Here's a search through 12 crystals of the Cu3Au type for a net spin moment per atom of 0.88 μB (tolerance 0.03 μB). Each net spin moment per atom is a PBEsol calculation in GPAW, done one candidate at a time. For the geometries, I used structures that had already been relaxed with PBE, a different method.

The table below lists the density of states near the Fermi level of each candidate, as known from earlier calculations.

```
candidate  DOS within 0.2 eV of the Fermi level (states/eV per atom)
Co3Cu                                                           1.13
AlCo3                                                           1.61
VPt3                                                            1.15
Co3Pd                                                           1.15
Ni3Pt                                                           1.65
FeAg3                                                           1.63
FeCo3                                                           1.06
Co3Rh                                                           1.35
FeNi3                                                           0.75
FePt3                                                           1.12
Co3Ru                                                           1.61
Co3Ag                                                           1.19
```

For crystals of the Cu3Au type, earlier results suggest that those with a higher density of states near the Fermi level mostly have a smaller net spin moment per atom. That helps narrow down which candidate to try. The first calculation is for FePt3. It gives 1.09 μB. Too high. Moving to a higher density of states near the Fermi level, the next candidate is Co3Ag (1.19 states/eV per atom), which gives 1.32 μB. Co3Ag went in the opposite direction to what the density of states near the Fermi level suggested, so the density of states near the Fermi level is only a rough guide. Since the result is above the target, I picked a crystal with a higher density of states near the Fermi level, Co3Ru with 1.61 states/eV per atom, and got 0.86 μB. This one meets the target of 0.88 μB, so the search ends here after three runs.